For Cd3HgSe2S2 (P3m1), the aim is to find the biaxial strain in the (0001) plane at which the volume per atom comes to 28.82 Å³ within 0.05 Å³. Calculations with MACE-MPA-0, carried out in MACE, settle the matter. It should be kept in mind that the available settings are restricted to -1, 0, +1 and +2 %, and no calculation can be performed between or beyond them.

The first run, at 0 %, gives 28.45 Å³.

It is known that stretching a crystal usually gives it more volume. With the current value too low, this fixes the side on which the search must continue, and the run with +1 % returned 28.80 Å³. This lies within the tolerance, and the search ends here.